Finding the thickness of a film with (010) faces at which VW2CN2 (Amm2) has a desired density of states near the Fermi level

To establish the thickness of a film with (010) faces at which the density of states near the Fermi level of VW2CN2 (Amm2) equaled 0.535 states/eV per atom to within 0.010 states/eV per atom, a series of PBEsol calculations was run in VASP. Only the settings 4.3, 5.7, 7.1 and 8.5 Å were available for the calculations.

At 4.3 Å, the initial run resulted in 0.748 states/eV per atom. An extreme setting was used first, and its result was too high. This left settings on one side only. Of these, 5.7 Å was calculated next, with a result of 0.609 states/eV per atom. The last step went in the right direction but not far enough, so the next run was made further on, at 7.1 Å. It gave 0.531 states/eV per atom. The result was accordingly accepted as matching the target of 0.535 states/eV per atom, and the search was stopped.

The runs were performed in the sequence given in the following table.

| thickness (Å) | DOS within 0.2 eV of the Fermi level (states/eV per atom) |
|---|---|
| 4.3 | 0.748 |
| 5.7 | 0.609 |
| 7.1 | 0.531 |